Selection from crystals that contain silicon on the basis of band gap

This memo sets out a search among 8 crystals that contain silicon for a band gap of 5.60 eV within 0.20 eV, calculating one candidate at a time with r2SCAN in VASP. Structural relaxation was carried out separately, with PBEsol, prior to these calculations. The mean atomic mass of each candidate is already known and is listed below.

```
candidate   structure  mean atomic mass (u)
ZrIrSi           Pnma                   104
ZrSiO4           R-3m                    31
TiTaSi2Ge2       F222                    72
Ni3PdSi4         Amm2                    49
Si2GeSnO8        P321                    31
HfTiTaVSi8         Cm                    57
Si2SnO6          C222                    30
SiO2           P3_121                    20
```

Earlier results for crystals that contain silicon show that those with a higher mean atomic mass mostly have a smaller band gap. This guides the choice of candidates.

Starting with Si2GeSnO8, the band gap comes out at 3.53 eV. The value falls short of the target. We therefore moved to SiO2, whose mean atomic mass is lower at 20 u, and obtained 6.46 eV. From the last two results, a linear estimate puts the target at a mean atomic mass of roughly 23 u. Among those left, Si2SnO6 is nearest with 30 u. It yielded 3.90 eV. Search closed after three runs. On the results to date and the rule used to guide the search, the required crystal should have a mean atomic mass between 20 u and 30 u. None of the candidates not yet tried falls within that range. The nearest result was that of SiO2, at 6.46 eV.